## Adjusting biaxial strain in the (0001) plane to reach a set strain normal to the plane in MgTe (wurtzite)

For MgTe (wurtzite), the biaxial strain in the (0001) plane was sought at which the strain normal to the plane equalled 1.00 % to within 0.20 %. The runs used PET-MAD-S 1.6 in UPET. Only the settings -2.4, -1.2, +1.2 and +2.4 % were available for the runs.

Starting at -2.4 %, the calculated value was 1.94 %.

The run left the value too high. As a crystal that is stretched in a plane usually gets thinner across it, the setting was moved to -1.2 %, and the result was 0.97 %. The result lay close enough to the target of 1.00 %, so the search stopped here.